# Reaching a target lattice parameter c in ZrAgTeSe (R3m) by adjusting the pressure

The target is a lattice parameter c of 21.9639 Å for ZrAgTeSe (R3m), with a tolerance of 0.0040 Å. Runs with PBEsol in VASP are made at different values of the pressure until it is met. Runs can be carried out at 0, 2, 4, 6 and 8 GPa, and at no other setting.

The first setting tried is 0 GPa. It gives 22.1578 Å. The value so far is too high. It is known that pressure usually shortens the lattice parameters. The next run therefore uses 2 GPa, which gives 22.0308 Å. The last change brought the value closer without reaching the target. A further step to 6 GPa gives 21.9620 Å. This lies within the tolerance of the target, and the search ends. Between the runs, the value would equal 21.9639 Å at roughly 5.89 GPa.

All runs discussed so far are collected in the following table, in the order of their execution.

```
pressure (GPa)	c (Å)
0	22.1578
2	22.0308
6	21.9620
```